We searched 10 crystals of space group Cmmm that contain oxygen for a crystal whose band gap equals 3.505 eV to within 0.100 eV, calculating one candidate at a time with AM05 in VASP 6.6.1. All crystal structures had been relaxed with PBEsol before these calculations.

The following table gives the mean atomic mass of each candidate, which was available beforehand.

```json
[
  {"candidate": "NbVO4", "mean atomic mass (u)": 34.6},
  {"candidate": "SrYCoO4", "mean atomic mass (u)": 42.8},
  {"candidate": "Ba2CaTi3O9", "mean atomic mass (u)": 40.2},
  {"candidate": "TiSiO4", "mean atomic mass (u)": 23.3},
  {"candidate": "SnSiO4", "mean atomic mass (u)": 35.1},
  {"candidate": "Ti2SnPb3O9", "mean atomic mass (u)": 65.3},
  {"candidate": "ZrTi2Pb3O9", "mean atomic mass (u)": 63.5},
  {"candidate": "Ta2O5", "mean atomic mass (u)": 63.1},
  {"candidate": "BaSrHf2O6", "mean atomic mass (u)": 67.8},
  {"candidate": "Sr3Zr2TiO9", "mean atomic mass (u)": 42.5}
]
```

For crystals of space group Cmmm that contain oxygen, previous results indicated that a higher mean atomic mass was mostly accompanied by a larger band gap. This trend was used to choose the next candidate.

The initial candidate, Sr3Zr2TiO9, gave a band gap of 2.510 eV. Since the value fell short of the target, the next candidate had a higher mean atomic mass. This was ZrTi2Pb3O9 (63.5 u), which gave 2.029 eV. Contrary to the expected trend, ZrTi2Pb3O9 gave a value further from the target, which showed that the mean atomic mass was not the sole factor. The search was continued. As the last result was too low, the search moved to a higher mean atomic mass and took BaSrHf2O6 (67.8 u), giving 3.531 eV. This matched the target of 3.505 eV within the tolerance, so this crystal was the one being looked for.